How to find the thickness of a film with (001) faces that gives Al2Co (I4/mmm) a wanted density of states near the Fermi level

At which thickness of a film with (001) faces does the density of states near the Fermi level of Al2Co (I4/mmm) reach 0.80 states/eV per atom, within 0.03 states/eV per atom? We answer this with calculations using PBEsol in Quantum ESPRESSO. Runs are available at 4.1, 8.3, 12.4 and 16.6 Å and at no other settings.

Starting at 8.3 Å, the calculation returns 1.11 states/eV per atom. The value is above the target, but a single run does not show the direction. A second run at 4.1 Å gives 1.30 states/eV per atom. We moved away from the target, so the next run is on the other side, at 12.4 Å. The result is 0.79 states/eV per atom. That is within the tolerance, and no further runs are needed.